### Search among crystals that contain antimony for a given minimum direct gap

Which of 13 crystals that contain antimony has a minimum direct gap of 3.91 eV, within 0.10 eV? The minimum direct gap is calculated with r2SCAN in the unnamed code, one candidate at a time.

The volume per atom of each candidate is known from earlier calculations and is listed below.

```
candidate,structure,volume per atom (Å³)
LaSbO4,Pbcn,15.10
NbFeSb,half-Heusler,17.33
Ga2SbAs,P-4m2,25.72
AlIn2SbP2,P3m1,26.89
KAgSb2S4,C2,27.59
ScAlSb2O6,R3m,13.03
Al5InSb6,P31m,30.31
Ba2LuSbO6,Fm-3m,14.63
ZrTiCo2Sb2,P-4m2,17.70
K4TaSbO6,P3,17.14
Al4SbAsP2,I-42m,23.12
ZnSnSb2,I-42d,31.54
NaSb,P2_1/c,29.83
```

The search is guided by a trend seen in earlier results for crystals that contain antimony: where the volume per atom is larger, the minimum direct gap is mostly smaller. The first candidate is K4TaSbO6, with a minimum direct gap of 3.65 eV. To raise the result, a crystal with a smaller volume per atom is taken: LaSbO4 (15.10 Å³). Its result is 3.85 eV. Its result meets the target of 3.91 eV within the tolerance, and the search among the crystals ends.